Which of 10 crystals of three elements has a maximum zone-centre phonon frequency without LO shift of 857 cm⁻¹, within 30 cm⁻¹? The maximum zone-centre phonon frequency without LO shift is calculated with LDA in CP2K 2026.2, one candidate at a time.

Earlier calculations provide the volume per atom for all candidates, as shown here.

```
candidate,volume per atom (Å³)
Al2InSb3 (P3m1),30.089
GaIn2As3 (I-4m2),25.776
SiGeSn2 (P2_1/m),26.467
GeSn6C (Pm),26.475
Al2AsP (Pmn2_1),21.124
GaInAs2 (P3m1),24.895
B3AsO6 (C2),10.445
SnSb2Te4 (R-3m),31.137
VCdO3 (Cmmm),15.660
Ca2SbI (R-3m),32.135
```

Among crystals of three elements, a larger volume per atom has mostly gone with a lower maximum zone-centre phonon frequency without LO shift in earlier results. The choice of the next candidate relies on this, within crystals of three elements only.

The search begins with SiGeSn2, whose maximum zone-centre phonon frequency without LO shift comes out at 375 cm⁻¹. The result falls short of the target. Next is VCdO3, whose volume per atom is smaller at 15.660 Å³, and it gives 876 cm⁻¹. With this result the crystal meets the target of 857 cm⁻¹, after two runs in all.